**Among crystals of two elements: a crystal with a specified density**

Target: a density of 6.96 g/cm³, within 0.30 g/cm³, among 11 crystals of two elements. Each candidate is calculated in turn using rSCAN in GPAW. Listed below is the mean atomic mass of each candidate, known beforehand.

```
candidate             mean atomic mass (u)
ZnSe (rock salt)                      72.2
YB6 (Pm-3m)                           22.0
SnSb (NiAs type)                     120.2
LiCl (rock salt)                      21.2
IrRu (WC type)                       146.6
AlP (rock salt)                       29.0
WS3 (ReO3 type)                       70.0
TiTa (CsCl type)                     114.4
GaSb (zinc blende)                    95.7
In2Au (antifluorite)                 142.2
PbBi (WC type)                       208.1
```

Among crystals of two elements, a higher mean atomic mass has mostly gone with a higher density in earlier results. The choice follows this.

First comes YB6. Its density is 3.76 g/cm³. The result falls short, so a higher mean atomic mass is tried: WS3, at 70.0 u, gives 4.59 g/cm³. A linear estimate from the last two results places the target near a mean atomic mass of 207.1 u. The closest remaining candidate is PbBi, at 208.1 u, which gives 11.01 g/cm³. A straight line through the last two results puts the target at a mean atomic mass of about 121.0 u. Of those left, SnSb comes nearest (120.2 u) and gives 6.82 g/cm³. The result is close enough to the target, and the search among crystals stops here.